For GeSn (Pmma), the band gap depends on the thickness of a hydrogen-capped film with (100) faces. Using PBEsol in GPAW 26.7.0, we search for the thickness of a hydrogen-capped film with (100) faces that gives 0.64 eV, within 0.05 eV. Consider only 4.3, 6.5, 8.6 and 10.8 Å, since runs at any other setting are not possible here.

The first run, at 4.3 Å, gives 1.41 eV. The first value is too high, and it was obtained at an end of the range. Only one direction is left. Setting 8.6 Å gives 0.62 eV. Since this agrees with the target 0.64 eV within the tolerance, the search stops here.